## A step-by-step screen of crystals that contain sulfur for a wanted longitudinal speed of sound

Suppose we need a crystal with a longitudinal speed of sound of 3.676 km/s, within 0.100 km/s, and we have 13 crystals that contain sulfur to choose from. The longitudinal speed of sound is calculated with MACE-MPA-0 in MACE, one candidate at a time. The table below lists the volume per atom of all candidates, taken from calculations done earlier.

| candidate | structure | volume per atom (Å³) |
|---|---|---|
| Cu2Ag2SO | Cmm2 | 19.4 |
| BaMgSO | Cmcm | 21.0 |
| EuTlSeS | R3m | 29.2 |
| MgZn5Se3S3 | Pm | 22.5 |
| MnCrS2 | Imm2 | 16.1 |
| TaNbCS | Imm2 | 13.6 |
| BaCdSO | Cmcm | 22.5 |
| PbS | NiAs type | 27.6 |
| CdPb3S4 | Pm-3m | 25.8 |
| VTl3SeS3 | R3m | 27.9 |
| MgCd4Te4S | Cm | 34.0 |
| SrMgS2 | R-3m | 22.5 |
| CdSnSeS | P4/mmm | 24.4 |

Earlier results for crystals that contain sulfur show that those with a larger volume per atom mostly have a lower longitudinal speed of sound, and we can use this to guide our choice.

A first calculation for BaCdSO gives 3.848 km/s.

Since the result is too high, the next candidate should have a larger volume per atom. CdSnSeS, at 24.4 Å³, gives 3.629 km/s.

This crystal therefore meets the target of 3.676 km/s within the tolerance, and the search stops after two runs.